Runs with PBE in the unnamed code are used to pin down the share of N replaced by C at which the density of ZrN (rock salt) equals 6.87 g/cm³, to within 0.03 g/cm³. For reference, the available settings are 0, 25, 50, 75 and 100 %, and no others.

At 100 % the calculation returns 6.57 g/cm³. As the opening run used the end-most setting and the result was too low, the search can only go one way from here. 75 % gave 6.72 g/cm³. A straight line through the last two runs reaches the target at about 50 %. The nearest setting available is 50 %, which gives 6.88 g/cm³. That is near enough to 6.87 g/cm³. Search finished after three runs.